# Tuning CsLuS2O8 (C2/m) to a set minimum direct gap through the biaxial strain in the (100) plane

This entry searches for the biaxial strain in the (100) plane at which CsLuS2O8 (C2/m) has a minimum direct gap of 5.53 eV, within 0.01 eV. All runs use PBE in VASP. Runs are available only at 0, +0.5, +1 and +1.5 %.

The first run is at 0 %. It gives 5.63 eV.

The first run sat at an extreme setting and came out too high. That leaves settings on one side only. +0.5 % is next. It gives 5.60 eV.

A straight line through the two latest runs meets the target at about +1.67 %. At +1.5 %, the nearest setting, the run gives 5.53 eV.

That is close enough to 5.53 eV. Search done after three runs.